Reaching a target volume per atom in Mn2Sn (P6_3/mmc) through the biaxial strain in the (0001) plane

The task is to find the biaxial strain in the (0001) plane that gives Mn2Sn (P6_3/mmc) a volume per atom of 14.863 Å³ within 0.060 Å³. Each run is a PBEsol calculation in VASP 6.6.1. Runs are restricted to the following settings: -2, -1, 0, +1 and +2 %.

The first run is at 0 % and gives 15.180 Å³. So far the value is too high. The next setting follows from the fact that stretching a crystal usually gives it more volume, which points to −2 %. Its result is 14.548 Å³.

Drawing a straight line through the last two results gives roughly −1.0 %. The next run is at −1 %, the nearest available setting, and gives 14.834 Å³. This is close enough to 14.863 Å³, and the search ends after three runs.

Below is each run in turn, in the same order as in the text above.

| strain (%) | volume per atom (Å³) |
|---|---|
| 0 | 15.180 |
| −2 | 14.548 |
| −1 | 14.834 |